## Finding the share of Sc replaced by Zr that gives Sc2BC2 (I4/mmm) a chosen density

We look for the share of Sc replaced by Zr that gives Sc2BC2 (I4/mmm) a density of 3.6 g/cm³, to within 0.1 g/cm³. Each run is a PET-OMAD-S calculation in UPET 0.3.1. Only a limited set of settings is available. It consists of 0, 25, 50, 75 and 100 %.

First try: 75 %. This gives 5.6 g/cm³.

The result is too high. One run says nothing about direction. So 100 % is tried. The result is 6.2 g/cm³.

The change went the wrong way. So the next run is at 50 %. The result is 4.9 g/cm³.

That step went the right way, but not far enough. So 25 %, further on, comes next. It gives 4.3 g/cm³.

Right direction, too short a step. We go on to 0 % and get 3.6 g/cm³.

The result matches 3.6 g/cm³ within the tolerance. We stop here.